# Finding a target density among crystals of space group P6_3/mmc

Question: which of 12 crystals of space group P6_3/mmc reaches a density of 4.336 g/cm³, within 0.200 g/cm³? Candidates are taken one by one and calculated with PET-MAD-S 1.6 in UPET.

The mean atomic mass of each candidate is already known and is listed below.

```
candidate	mean atomic mass (u)
Ti2GaN	45
Ti2AlN	34
Cs3Bi	152
NbS	62
Sc2Ga	53
TiTa2AlC2	77
Ti2InN	56
Pd2Si	80
AlInO3	38
Li9Sn4	41
ScZn3	60
SiO2	20
```

The choice is guided by a trend seen earlier for crystals of space group P6_3/mmc. Those with a higher mean atomic mass mostly show a higher density. First calculated: ScZn3, giving 6.206 g/cm³. Since the value lies above the target, we take Ti2AlN, whose mean atomic mass is lower at 34 u. Its result is 4.315 g/cm³. Since this lies within the tolerance, the search ends with this crystal.